# Screening crystals of space group C2/m for a target formation energy

Among 12 crystals of space group C2/m, we search for one with a formation energy of -0.9739 eV/atom, within 0.1000 eV/atom. Candidates are calculated one at a time with PBEsol in VASP. From earlier calculations, the candidates have the following mean nearest-neighbour distances.

\begin{tabular}{lr}
\hline
candidate & mean nearest-neighbour distance (Å) \\
\hline
Cu3BiTe4 & 2.6797 \\
Sc3Al2BN6 & 1.8229 \\
Ba2GePbF12 & 2.0503 \\
CaLaPd4As4 & 2.6520 \\
TiO & 2.0208 \\
Al4SiO8 & 1.7698 \\
SrHfRu4Si4 & 2.4744 \\
Li2CoNiO4 & 1.9360 \\
Cs2SiS4 & 2.4864 \\
SrCa3O4 & 2.3864 \\
BiSbTe2Se2 & 2.7084 \\
CrPdO2 & 1.9644 \\
\hline
\end{tabular}

The choice is guided by earlier results for crystals of space group C2/m: where the mean nearest-neighbour distance is larger, the formation energy is mostly higher as well. The formation energy of Al4SiO8, the first candidate, comes out as -3.0375 eV/atom. The value is below the target. A candidate with a larger mean nearest-neighbour distance, SrCa3O4 at 2.3864 Å, gives -2.9872 eV/atom. The result is too low. Next is BiSbTe2Se2, whose mean nearest-neighbour distance is larger (2.7084 Å), giving -0.1591 eV/atom. A straight line through the last two results puts the target at a mean nearest-neighbour distance of about 2.6156 Å. Of those left, CaLaPd4As4 comes nearest (2.6520 Å) and gives -0.8500 eV/atom. The result is too high. Next is Cs2SiS4, whose mean nearest-neighbour distance is smaller (2.4864 Å), giving -1.0336 eV/atom. The result meets the target of -0.9739 eV/atom within tolerance, and the search ends with this crystal after five runs.